The question is at what biaxial strain in the (001) plane the in-plane stress of GaSb (zinc blende) reaches -1.7 GPa, to within 0.2 GPa. It is answered by calculations with PBEsol in Quantum ESPRESSO 7.5. We can run at -2, -1, +1 and +2 % and at no other settings.

A first calculation at -1 % comes out at -0.9 GPa.

-2 % was chosen next because more stretching needs more tensile stress and the last value was too high. It comes out at -1.8 GPa. This meets the target of -1.7 GPa to within the tolerance, and the search ends.